Among 12 crystals that contain aluminium, which one comes to a lattice thermal conductivity at 300 K of 25.66 W/(m K), within 4.00 W/(m K)? To find out, PET-OMAD-S calculations are run in UPET, one crystal at a time.

The table below collects the Debye temperature for every candidate, as found in earlier calculations.

| candidate | elastic Debye temperature (K) |
|---|---|
| ScAl2Ga3N6 (P-4m2) | 602.38 |
| AlIn3As4 (P3m1) | 249.24 |
| Al2InSbP2 (I-4m2) | 321.91 |
| Al2GaP3 (P3m1) | 464.82 |
| AlBAs2 (P-4m2) | 439.96 |
| Al2GaN3 (I-4m2) | 758.63 |
| AlGa2In2P5 (R3m) | 350.97 |
| AlCuO2 (P6_3/mmc) | 599.26 |
| GaAlN2 (P-4m2) | 707.66 |
| AlGa3Bi2As2 (Cmm2) | 221.19 |
| Al2PN (Pmn2_1) | 597.24 |
| AlAs (wurtzite) | 361.37 |

The choice is guided by a trend seen earlier for crystals that contain aluminium. Those with a higher Debye temperature mostly show a higher lattice thermal conductivity at 300 K.

The search begins with Al2GaN3, whose lattice thermal conductivity at 300 K is 110.02 W/(m K).

The result is too high. We move to a crystal with a lower Debye temperature, AlAs (361.37 K), which gives 57.15 W/(m K).

That is above the target, so the next candidate has a lower Debye temperature: AlGa3Bi2As2, at 221.19 K. It gives 7.92 W/(m K).

From the last two results, a straight line meets the target at a Debye temperature of roughly 271.70 K. Among those left, AlIn3As4 is nearest with 249.24 K, and its result is 12.60 W/(m K).

Too low, so a higher Debye temperature is wanted next. Al2InSbP2, with 321.91 K, gives 23.12 W/(m K).

The result is within the tolerance. This is the crystal we were searching for.